We seek the biaxial strain in the (0001) plane that brings the volume per atom of GaS (P6_3/mmc) to 21.109 Å³, within 0.070 Å³, using PBEsol+D3(BJ) calculations in GPAW 26.7.0. Runs can be made only at -1.5, 0, +1.5 and +3 %.

Run 1 (0 %): 20.621 Å³. It is known that stretching a crystal usually gives it more volume. With the value too low, the search moves to +1.5 %, which gives 21.065 Å³. That meets the target of 21.109 Å³ within the tolerance, so no further run is needed.